Calculations with PET-OMat-S in UPET are used to search 11 crystals of space group Pm-3m for one whose transverse speed of sound comes to 2.111 km/s, allowing a deviation of 0.100 km/s, with one candidate calculated at a time. Previous calculations supply the volume per atom of all candidates considered here, which are listed in the following table.

| candidate | volume per atom (Å³) |
|---|---|
| Ni3AgN | 11.145 |
| LiNi3C | 10.463 |
| Sr3AsBr3 | 35.624 |
| ScMn3S4 | 17.108 |
| Sc3InN | 17.895 |
| Sc3AlC | 18.362 |
| SrB6 | 10.549 |
| Co3RuSi8 | 13.590 |
| Mg3PbSe4 | 23.758 |
| Sn4TeS3 | 27.201 |
| Al8Fe4Co3Ni | 11.687 |

Previous results for crystals of space group Pm-3m suggest an opposing trend: where the volume per atom is larger, the transverse speed of sound is mostly lower, and the search draws on this.

The first crystal calculated is Ni3AgN, which gives 2.668 km/s.

Since this is too high, a crystal with a larger volume per atom is taken next: Co3RuSi8, with a volume per atom of 13.590 Å³, which gives 3.574 km/s.

The outcome for Co3RuSi8 goes against the rule of thumb, since it lies further from the target, and so the volume per atom cannot be all that matters. The search carries on. With the value too high, the next choice is Mg3PbSe4, which has a larger volume per atom of 23.758 Å³ and gives 2.573 km/s.

A linear estimate based on the last two results suggests a volume per atom of about 28.451 Å³. Of the remaining crystals, Sn4TeS3 (27.201 Å³) lies nearest to this, and its result is 2.044 km/s.

The search therefore ends with this crystal, which matches the target of 2.111 km/s after four runs.